Screening crystals that contain sulfur by density

Which of 13 crystals that contain sulfur comes to a density of 6.733 g/cm³, give or take 0.300 g/cm³? To find out, LDA calculations in VASP 6.6.1 are run for one candidate at a time. The following table lists the candidates with the mean atomic mass of each, taken as known.

| candidate | structure | mean atomic mass (u) |
|---|---|---|
| Ti3S2 | R32 | 42 |
| CsLiCr2Te2S3 | P3m1 | 66 |
| LaS | CsCl type | 85 |
| NaLaS2 | R-3m | 57 |
| CdS | wurtzite | 72 |
| MgS | CsCl type | 28 |
| MoS2 | P6_3/mmc | 53 |
| LaAgS2 | P4/mmm | 78 |
| PbS | CsCl type | 120 |
| PtS | P4_2/mmc | 114 |
| Li3SCl | Pm-3m | 18 |
| Li2S | antifluorite | 15 |
| BaS | NiAs type | 85 |

Earlier results for crystals that contain sulfur show that those with a higher mean atomic mass mostly have a higher density, and this guides the choice of candidates.

First to be calculated is Ti3S2, which comes out at 4.434 g/cm³.

To bring the result up, a crystal with a higher mean atomic mass is needed, and CdS, with a mean atomic mass of 72 u, gives 5.025 g/cm³.

That is too low, so a crystal with a higher mean atomic mass is chosen next: LaS, whose mean atomic mass is 85 u. It gives 6.668 g/cm³.

The result lies within the allowed deviation from the target, and this crystal ends the search.